**Picking a crystal by its band gap from crystals that contain silicon**

Among 9 crystals that contain silicon, we want one whose band gap comes to 3.78 eV, within 0.20 eV. The calculations use PBEsol in GPAW 26.7.0, one candidate at a time. Each candidate's formation energy is known from earlier calculations, as shown in this table:

```json
[
  {"candidate": "ZrSi5Ge6", "structure": "C2", "formation energy (eV/atom)": 0.1810},
  {"candidate": "GeSiO3", "structure": "Amm2", "formation energy (eV/atom)": -1.9071},
  {"candidate": "YTaSi2", "structure": "Pmc2_1", "formation energy (eV/atom)": -0.6115},
  {"candidate": "SiO2", "structure": "Cc", "formation energy (eV/atom)": -2.7676},
  {"candidate": "Nb2MoSi6", "structure": "C222", "formation energy (eV/atom)": -0.6222},
  {"candidate": "BaLi4MgSi2", "structure": "Pmm2", "formation energy (eV/atom)": -0.1984},
  {"candidate": "HfTiSi2O8", "structure": "Imm2", "formation energy (eV/atom)": -2.8828},
  {"candidate": "Sr2Au2SiGe", "structure": "Pmm2", "formation energy (eV/atom)": -0.6785},
  {"candidate": "TiSi2SnO8", "structure": "P3m1", "formation energy (eV/atom)": -2.4223}
]
```

For crystals that contain silicon, a higher formation energy mostly goes with a smaller band gap, as earlier results show. That helps us decide which candidate to try.

First we calculate SiO2 and get a band gap of 5.64 eV. Since the result is too high, the next candidate should have a higher formation energy. We take GeSiO3 (-1.9071 eV/atom) and get 2.74 eV. With a straight line through the last two results, the target should be at a formation energy of about -2.2157 eV/atom. Nearest to that among the rest is TiSi2SnO8, at -2.4223 eV/atom, which gives 3.48 eV. Here the search comes to an end without a hit. To see why, look at the range: based on what we have computed and the rule behind the search, the formation energy should sit between -2.7676 eV/atom and -2.4223 eV/atom. Every candidate still left lies outside it. Of the crystals we did compute, TiSi2SnO8 came closest, with 3.48 eV.